For ZrHfMoN3 (P3m1), the goal is a volume per atom of 11.54 Å³ within 0.03 Å³, and MACE-MPA-0 calculations in MACE 0.3.16 are used to find the biaxial strain in the (0001) plane that achieves it. Runs were possible at -2.4, -1.2, 0, +1.2 and +2.4 % and at no other settings, which limits the question to these points.

A first calculation at 0 % gives 11.39 Å³. The value so far was too low. Because stretching a crystal usually gives it more volume, the next run used +1.2 %, which gave 11.55 Å³. This lies within the tolerance, so the search ends here. By interpolation between the runs, the setting for exactly 11.54 Å³ is about +1.12 %.